The search covers 13 crystals of space group P3m1, looking for one with a minimum direct gap of 3.11 eV, within 0.10 eV. Each candidate is calculated separately with mBJ in VASP. All geometries had first been relaxed with PBEsol, a different method from the one used here. What is known in advance is the mean atomic mass of each candidate, given in the following table.

| candidate | mean atomic mass (u) |
|---|---|
| Al2AsP | 40 |
| Cd4SiGeO8 | 48 |
| Cd2TeSe | 108 |
| AlGaInAs3 | 73 |
| AlGaSbP | 62 |
| NaAsTeSe | 76 |
| Mg3ZnSe2S2 | 45 |
| NaSbTeSe | 88 |
| Mg3Zn2CdO6 | 34 |
| Zn8SeS7 | 52 |
| AlIn3Sb4 | 107 |
| Mg3Cd5O8 | 48 |
| InAlN2 | 42 |

Among crystals of space group P3m1, a higher mean atomic mass has mostly gone with a smaller minimum direct gap in earlier results, and the search uses this to pick candidates.

The first candidate is Mg3Cd5O8, with a minimum direct gap of 1.59 eV.

The result lies below the target. We move to a crystal with a lower mean atomic mass, Mg3Zn2CdO6 (34 u), and get 3.21 eV.

This is the crystal the search was looking for, found after two runs.